**A search through crystals of space group Fm-3m that contain boron for a given density**

This search covers 8 crystals of space group Fm-3m that contain boron. The goal is a density of 4.580 g/cm³, within 0.200 g/cm³. Candidates are calculated one at a time with MACE-MPA-0 in MACE 0.3.16. We already have the mean atomic mass of each candidate. The table shows these values.

```
candidate  mean atomic mass (u)
LaGdB12                      30
ZrB12                        17
Co21Ni2B6                    49
Fe2Co21B6                    49
Ba2RuBO6                     48
Co21Pt2B6                    58
GdB12                        22
Mn2Co21B6                    49
```

Earlier data on crystals of space group Fm-3m that contain boron help here. In these, the density is mostly higher where the mean atomic mass is higher. This tells us which candidate to try. First comes Mn2Co21B6. The calculated density is 8.231 g/cm³. This is too high. So we pick a crystal with a lower mean atomic mass: GdB12, with 22 u. It gives 4.483 g/cm³. This is the crystal we were looking for. The search stops here.